Locating the biaxial strain in the (0001) plane that yields a desired volume per atom for Cd4Te3Se (P3m1)

At which biaxial strain in the (0001) plane does the volume per atom of Cd4Te3Se (P3m1) reach 32.69 Å³, within 0.08 Å³? We answer this with bond-order calculations in LAMMPS 22 Jul 2025. Only the settings -2, -1, 0, +1 and +2 % are admissible for the calculations.

The search begins at 0 %, with a result of 32.32 Å³. The value obtained so far is too low. It is known that stretching a crystal usually gives it more volume, so the search moves to +1 % and obtains 32.73 Å³. This value falls inside the tolerance, which concludes the search. Between the runs, the exact value of 32.69 Å³ corresponds to about +0.90 %.